We looked for the share of Se replaced by S that brings the lattice parameter c of MgSe (wurtzite) to 6.803 Å (tolerance 0.001 Å), calculating with r2SCAN in the unnamed plane-wave code. We can carry out calculations at 0, 2.78, 4.17 and 6.25 %, and at no other settings.

The first run, at 4.17 %, gives 6.798 Å. The value lies below the target, so a second point at 6.25 % was calculated to fix the direction. It gives 6.791 Å.

The last two points, joined by a straight line, meet the target at about 2.7 %. We used 2.78 %, the nearest setting, which gives 6.802 Å. That meets the tolerance, and the search finishes after three runs.